One candidate at a time, PET-OMat-S calculations in UPET give the elastic constant C44 of 16 crystals of three elements, until one reaches 116.4 GPa within 5.0 GPa.

For each candidate, the volume per atom is already known from earlier calculations:

| candidate | structure | volume per atom (Å³) |
|---|---|---|
| Nb4GeC3 | P6_3/mmc | 12.989 |
| NiIrRu | P3m1 | 13.241 |
| TiWN | P3m1 | 12.258 |
| Si4Ge3Sn5 | P3m1 | 27.602 |
| NiCuSi | half-Heusler | 13.345 |
| Al2CoNi | Heusler | 11.867 |
| Ni3IrSi4 | R3 | 12.011 |
| Ta2NbC3 | I4/mmm | 11.299 |
| Co2AgSn | Heusler | 14.487 |
| ZrCrN2 | P4/mmm | 10.903 |
| YSc2N3 | P-3m1 | 12.580 |
| Al2NiCu | Heusler | 12.517 |
| GaCoCu2 | P4mm | 12.092 |
| TiAl5Cu | P4/mmm | 15.996 |
| AlAgS2 | P3m1 | 18.710 |
| SrClF | P4/nmm | 20.450 |

Among crystals of three elements, a larger volume per atom mostly goes with a lower elastic constant C44, according to earlier results. This guides the choice of candidates. First calculated is Al2CoNi. Its elastic constant C44 comes out as 124.6 GPa. The result lies above the target. Next is YSc2N3, whose volume per atom of 12.580 Å³ is larger, and the calculation gives 132.0 GPa. Contrary to the rule of thumb, YSc2N3 lies further from the target, which shows that volume per atom alone does not decide. The search goes on. Since the value is above the target, a crystal with a larger volume per atom is chosen next. This is Co2AgSn, at 14.487 Å³, and it gives 90.4 GPa. From the last two results, a linear estimate puts the target at about 13.295 Å³ in volume per atom. Among those left, NiCuSi is nearest at 13.345 Å³, and its result is 15.3 GPa. The result for NiCuSi moved away from the target, against the rule of thumb, so volume per atom is not all that counts. The search continues. Since the value is below the target, a crystal with a smaller volume per atom is chosen next. This is Nb4GeC3, at 12.989 Å³, and it gives 161.8 GPa. With the value too high, NiIrRu follows, with a larger volume per atom of 13.241 Å³. It yields 119.0 GPa. This crystal is the one that was looked for, and the search ends after six runs.